This entry documents a search among 8 lanthanum-doped crystals that contain calcium for a change in volume per atom of −1.2 % (tolerance 0.1 %), evaluating candidates individually with MACE-MPA-0 in MACE 0.3.16. Earlier calculations give the following values of distance to the site's neighbours for the candidates.

| candidate | crystal structure | defect | mean distance to neighbours (Å) |
|---|---|---|---|
| SrCaO4 | C2 | La-doped, cell of 54 atoms | 2.4866 |
| CaH2 | Pnma | La-doped, cell of 24 atoms | 2.4225 |
| CaIn2O4 | spinel | La-doped, cell of 28 atoms | 2.3011 |
| SrCa5 | C2/m | La-doped, cell of 36 atoms | 3.9001 |
| Ba2CaMoO6 | I4/m | La-doped, cell of 30 atoms | 2.9444 |
| CaNbPd6 | P4/mmm | La-doped, cell of 32 atoms | 2.9708 |
| CaCeZr2O7 | Imma | La-doped, cell of 44 atoms | 2.4574 |
| CaSi2 | R-3m | La-doped, cell of 24 atoms | 3.0805 |

Among lanthanum-doped crystals that contain calcium, a larger distance to the site's neighbours has mostly gone with a smaller change in volume per atom in earlier results, and the search uses this as a guide.

1. La-doped CaIn2O4 is taken first. Its change in volume per atom comes out as 2.3 %.
2. To bring the result down, a crystal with a larger distance to the site's neighbours is chosen, namely La-doped CaSi2 at 3.0805 Å, and it yields 0.6 %.
3. As the result exceeds the target, the next candidate should have a larger distance to the site's neighbours. La-doped SrCa5, with 3.9001 Å, yields −1.2 %.

As the result falls within the tolerance, this crystal is the one the search was for.